## Screening crystals of space group Cc that contain phosphorus by their formation energy

Here we search 10 crystals of space group Cc that contain phosphorus for one with a formation energy of -0.2597 eV/atom, accepting a deviation of 0.0300 eV/atom. The calculations, made one candidate at a time, use r2SCAN in VASP.

For each candidate, the volume per atom is known from earlier calculations and is shown below.

```
candidate    volume per atom (Å³)
Al3GaP4                      20.4
CdSnAsP                      26.9
AgHgPS3                      22.1
ZnSnAsP                      23.9
Ga2InAsP2                    22.7
Nb2AsP                       16.7
AlIn2P3                      23.8
Ga3AsP2                      21.0
TaNb3P4                      15.9
In2CdSnAs3P                  27.7
```

For crystals of space group Cc that contain phosphorus, earlier results suggest a simple rule: where the volume per atom is larger, the formation energy is mostly higher as well. We let this rule guide the search. Our starting candidate is CdSnAsP, whose formation energy is found to be -0.1839 eV/atom. Because this is too high, the next run is for AlIn2P3, a crystal with a smaller volume per atom (23.8 Å³). It yields -0.4864 eV/atom. We are below the target, so we look for a larger volume per atom. The choice falls on ZnSnAsP, with 23.9 Å³, which gives -0.2652 eV/atom. With this result we have found the crystal we were looking for, and no further candidates need to be examined.